The aim is to find the share of Mg replaced by Cd at which MgCN2 (R-3m) reaches a lattice parameter a of 6.13 Å, to within 0.02 Å. We use PET-MAD-S 1.6 calculations, run in UPET 0.3.1. Calculations are only available at the following settings: 0, 33.3, 66.7 and 100 %.

We start at 66.7 %, which gives 5.98 Å.

This is below the target, and one point is not enough to show which way to move. A second run at 33.3 % gives 5.82 Å.

From a straight line through the two latest points, the target should lie near 98 %. At 100 %, the nearest available setting, we get 6.14 Å.

This meets the target of 6.13 Å within the tolerance, so no further runs are needed.